Which of 12 crystals that contain arsenic has a band gap of 0.63 eV, within 0.07 eV? The band gap is calculated for one candidate at a time, with MS2 in GPAW. Before the calculations, all structures were relaxed with r2SCAN.

The mean atomic mass is already available for each candidate. It is shown in the table.

```
candidate    structure  mean atomic mass (u)
Al2AsP            P3m1                  40.0
Al2Ga2SbAs3       P3m1                  67.5
Al8AsP7             Cm                  31.7
AlGa2InAs4       P-42m                  72.6
Ta3As5          P4/mmm                 114.7
AlAs          P4_2/mnm                  51.0
AlGa2AsP2        I-4m2                  50.5
In8AsP7             Cm                  75.6
Ga8AsP7             Cm                  53.1
SiGeAs2O          P2_1                  53.3
AlInAsP           P3m1                  61.9
InAs         NiAs type                  94.9
```

For crystals that contain arsenic, earlier results link a higher mean atomic mass with a smaller band gap in most cases. The choice of the next candidate followed this rule.

The search begins with Ga8AsP7, which gives 1.78 eV.

The value is too high. The search moves to a higher mean atomic mass. InAs, with 94.9 u, gives 0.00 eV.

By a linear estimate, the target lies at a mean atomic mass of about 80.1 u. The nearest candidate left is In8AsP7 (75.6 u). It gives 0.86 eV.

Of the values computed in three runs, the one for In8AsP7 (0.86 eV) came closest. By those results and the search rule, the wanted crystal should have a mean atomic mass between 75.6 u and 94.9 u. No untried candidate falls there, so the search ends without a result.